Ga2TeSe (P3m1): locating the pressure that yields a chosen lattice parameter a

Using PBE+D3(BJ) in GPAW, runs on Ga2TeSe (P3m1) are made at several values of pressure until the lattice parameter a comes to 3.8889 Å, within 0.0090 Å. It should be recorded that runs were possible at 0, 2, 4, 6 and 8 GPa and at no other settings.

The series began at 0 GPa, with a result of 3.9374 Å. Given that pressure usually shortens the lattice parameters, a value that is too high indicates on which side the next setting should lie. Accordingly, 4 GPa was chosen and gave 3.8402 Å. The last two results, joined by a straight line, indicate roughly 2.0 GPa. At 2 GPa, the closest setting, the result was 3.8849 Å. The result agrees with the target of 3.8889 Å within the tolerance, so no further runs are needed. The search took three runs.